Finding the strain along [110] under uniaxial stress that sets the uniaxial stress of TiRu (CsCl type)

Task: find the strain along [110] under uniaxial stress at which TiRu (CsCl type) has a uniaxial stress of -3.08 GPa, within 0.60 GPa. The runs use r2SCAN in VASP. Runs are possible only at -2.4, -1.2, +1.2 and +2.4 %.

The calculation at +1.2 % comes first. It gives 3.18 GPa. The value so far is too high. We know that more stretching needs more tensile stress. So the next setting is -2.4 %. It gives -6.60 GPa. Draw a straight line through the last two results. It meets the target near -1.1 %. So the next run is at -1.2 %, which gives -3.26 GPa. That is close enough. The search took three runs.